At which strain along [110] under uniaxial stress does the density of ZrVN2 (P4/mmm) reach 6.710 g/cm³, within 0.005 g/cm³? Calculations with PBEsol in GPAW answer this. We can compute the crystal only at 0, +0.75, +1.5 and +2.25 %.

We start at +1.5 % and obtain 6.748 g/cm³. So far the result is too high, and physics points the way: stretching a crystal usually lowers its density. The search therefore tries +2.25 % and obtains 6.712 g/cm³. With 6.712 g/cm³ at +2.25 %, the search reaches its goal of 6.710 g/cm³ after two runs.